A screen of crystals that contain indium by density

Calculations with PET-MAD-S 1.6, run in UPET, are made one candidate at a time to find which of 14 crystals that contain indium reaches a density of 5.37 g/cm³, within 0.10 g/cm³.

The table below lists the mean atomic mass of each candidate, which is already known.

```
candidate,structure,mean atomic mass (u)
AlIn2Sb3,Imm2,103.65
Ga2In2AsP3,Amm2,67.12
GaIn4Sb3As2,Cm,104.41
Al5InN6,Cm,27.81
In2AsN,Cm,79.64
InTe,CsCl type,121.21
Al6InAs6P,Imm2,54.09
Rb2ScInF6,Fm-3m,44.47
In2CdTe4,I-4,121.78
In2Si2O7,C2/m,36.16
Sc3InN4,P-43m,38.21
GaInSbN,R3m,80.08
YSc2InN4,P4mm,43.71
Sc2InF9,Cmmm,31.31
```

Within crystals that contain indium, those with a higher mean atomic mass have mostly shown a higher density in earlier results, and this guides the search. For Sc3InN4, the first candidate, the calculated density is 4.29 g/cm³. This is too low, so a crystal with a higher mean atomic mass is tried next: Ga2In2AsP3, whose mean atomic mass is 67.12 u. It gives 4.74 g/cm³. A linear estimate based on the last two results points to a mean atomic mass of about 107.59 u, and GaIn4Sb3As2, the nearest remaining candidate at 104.41 u, yields 5.58 g/cm³. A linear estimate from the last two results places the target near a mean atomic mass of 95.09 u. The closest remaining candidate is AlIn2Sb3 (103.65 u), which yields 5.21 g/cm³. No match was found. The expected mean atomic mass lies between 103.65 u and 104.41 u, based on the results collected and on the rule that steered the search. None of the candidates not yet tried falls inside this interval. The one that came closest was AlIn2Sb3, with 5.21 g/cm³.